Selection by formation energy among crystals of space group P-62m that contain arsenic

Which of 8 crystals of space group P-62m that contain arsenic has a formation energy of -0.179 eV/atom, within 0.030 eV/atom? The formation energy is calculated with PBEsol in VASP, one candidate at a time.

Values of volume per atom for the candidates, taken from earlier calculations:

| candidate | volume per atom (Å³) |
|---|---|
| Li6CoAs2 | 14.34 |
| Ca3Ag3Sb2As | 22.89 |
| Al6Sb5As | 22.27 |
| CoAuAs | 14.80 |
| Ca3Ag3As2P | 20.15 |
| Mg4AsCl5 | 24.88 |
| CoRhAs | 13.38 |
| Cs6Y2ScAs3Se3 | 41.29 |

The choice is guided by earlier results for crystals of space group P-62m that contain arsenic: where the volume per atom is larger, the formation energy is mostly lower.

1. Starting with Mg4AsCl5 gives -1.461 eV/atom.
2. This is too low, so a crystal with a smaller volume per atom comes next: CoRhAs, with 13.38 Å³. It gives -0.161 eV/atom.

This crystal meets the target -0.179 eV/atom within the tolerance and ends the search after two runs.